Search across 10 crystals of space group Cm. Target band gap: 3.122 eV ± 0.100 eV. Each candidate is run with PBE in VASP 6.6.1.

Formation energy of the candidates, from earlier calculations:

\begin{tabular}{lr}
\hline
candidate & formation energy (eV/atom) \\
\hline
ZnCd2Te2S & -0.513 \\
InB7As3P5 & -0.075 \\
LaNb2AlO8 & -2.849 \\
GaIn5As2N4 & 0.050 \\
Hf5P3CN & -1.153 \\
In4Te2SeS & -0.349 \\
MgBe3O4 & -2.602 \\
In4BP5 & -0.095 \\
Hf2WMoO10 & -2.589 \\
AlIn2SbAs2 & -0.239 \\
\hline
\end{tabular}

For crystals of space group Cm, a higher formation energy has mostly gone with a smaller band gap in earlier results. That trend steers the selection. First candidate: ZnCd2Te2S. Band gap: 0.611 eV. The result is below target, so Hf2WMoO10, with a lower formation energy of -2.589 eV/atom, is next. It gives 0.569 eV. Hf2WMoO10 breaks the rule of thumb. Other factors besides formation energy matter here. Result too low. Next candidate LaNb2AlO8, formation energy -2.849 eV/atom, lower than before. Result 3.124 eV. Target met. This crystal ends the search after three runs.